To find the biaxial strain in its plane at which Sn2SeS3 (single layer) attains a minimum direct gap of 1.152 eV, within 0.008 eV, we performed a series of LDA calculations with GPAW. Structural relaxation had been carried out separately with PBEsol before the properties were computed. Since runs are possible only at 0, +1, +2 and +3 %, the answer is restricted to these values.

Starting at +1 %, we obtain 1.083 eV.

This value is too low, and since a single run does not show in which direction to proceed, a second calculation was performed at 0 %, giving 1.032 eV.

The straight line defined by the last two results crosses the target at approximately +2.4 %, so the next run was made at +2 %, the nearest available setting. It yields 1.129 eV.

The last step moved the value in the right direction but not far enough, so we continued to +3 %, which gives 1.171 eV.

Between the neighbouring settings +2 % and +3 % the result passes the target of 1.152 eV, yet neither setting gives a value within the tolerance, so the search concluded without a match. The nearer result belongs to +3 % (1.171 eV), and interpolating linearly suggests the target would be met at about +2.5 %.

The following table reports each of these runs in turn, following the order in which they were performed.

| strain (%) | minimum direct gap (eV) |
|---|---|
| 1 | 1.083 |
| 0 | 1.032 |
| 2 | 1.129 |
| 3 | 1.171 |